Question: at which strain along [100] under uniaxial stress does the volume per atom of FeNiB2 (Amm2) reach 7.939 Å³, within 0.004 Å³? We answer this with PET-OMat-S calculations in UPET. Runs can be done at -1.5, -0.75, 0, +0.75 and +1.5 % and nowhere else. Any answer has to come from one of these settings.

The first run, at +0.75 %, gives 7.970 Å³. The search stands at a value that is too high. It is known that stretching a crystal usually gives it more volume. Following that, the next setting is -0.75 %. It gives 7.929 Å³. The runs at -0.75 % and +0.75 % lie on either side of the target. A run at 0 %, between them, gives 7.950 Å³. No setting reaches the target of 7.939 Å³. The results for -0.75 % and 0 % lie on either side of it. Neither is within the tolerance. The closest is -0.75 %, with 7.929 Å³. A straight line between the two results reaches the target at about -0.39 %.